The strain along [001] under uniaxial stress at which the uniaxial stress of FeNi (P4/mmm) reaches -4.51 GPa within 0.50 GPa is sought. It is determined by r2SCAN-L calculations with VASP. Only -2.4, -1.2, +1.2 and +2.4 % are supported as settings for new runs.

A first run is made at +2.4 %, giving 4.76 GPa.

It is known that more stretching needs more tensile stress. With the current value too high, -1.2 % was therefore chosen next, and -2.32 GPa was obtained.

Linear estimation from the last two runs gives about -2.3 %. The run is made at -2.4 %, the closest available, with the result -4.75 GPa.

With this, -4.51 GPa is matched within the tolerance after three runs, and the search is closed.

Listed below are all of the runs mentioned, in the order in which they were performed.

| strain (%) | uniaxial stress (GPa) |
|---|---|
| 2.4 | 4.76 |
| -1.2 | -2.32 |
| -2.4 | -4.75 |